The question is which of 8 crystals that contain zinc has a minimum direct gap of 2.40 eV, to within 0.06 eV. Candidates are calculated one after the other with HSE06 in VASP 6.6.1. The geometries used here come from an earlier relaxation with PBEsol.

The following table gives the known mean atomic mass of each candidate.

```
candidate	structure	mean atomic mass (u)
Mg2ZnCdO4	P3m1	36.3
Sr2ZnN2	I4/mmm	53.7
Zn2TeSe	P3m1	84.3
Zn2Cd3Hg3Se8	Cmm2	106.3
MgZnCdO3	P-3m1	41.7
ZnHgSe2	R3m	106.0
Zn3CdSe2S2	Cmm2	66.3
Zn5Se4S	I-4m2	67.5
```

For crystals that contain zinc, the minimum direct gap has mostly decreased as the mean atomic mass increased in earlier results. The choice of the next candidate follows this pattern. Sr2ZnN2 is calculated first. The result is 1.71 eV. Too low a value calls for a lower mean atomic mass. The candidate Mg2ZnCdO4, with 36.3 u, is calculated next and gives 2.44 eV. With this result the sought crystal is found. The search is complete.